This section determines the thickness of a film with (10-10) faces at which AlP (wurtzite) has a minimum direct gap of 2.27 eV, to within 0.01 eV, using PBE+D3 calculations in PySCF 2.15.1. The structures used here had previously been relaxed with r2SCAN. Only a fixed set of settings could be run, namely 6.7, 10, 13.4 and 16.7 Å.

At 10 Å, the first calculation yielded 2.03 eV. The value was too low. Since one run alone does not indicate the direction, a second run followed at 6.7 Å, giving 2.27 eV. This falls within the tolerance, and the search was complete.